Finding the pressure that gives ZrHf3 (Pmm2) the wanted lattice parameter b

In this exercise, the pressure is varied until the lattice parameter b of ZrHf3 (Pmm2) lies within 0.001 Å of 5.079 Å. The lattice parameter b is calculated with PET-OMat-S in UPET 0.3.1. The settings that can be run are 0, 0.5, 1 and 2 GPa, and nothing in between.

Starting at 0 GPa, the result is 5.086 Å. So far the result is too high, and it is known that pressure usually shortens the lattice parameters. The search therefore continues with 1 GPa and obtains 5.072 Å. Next, a linear estimate from the last two runs gives about 0.50 GPa, so the run is made at 0.5 GPa. It gives 5.079 Å. At 0.5 GPa, with 5.079 Å, the target of 5.079 Å is met. The search took three runs.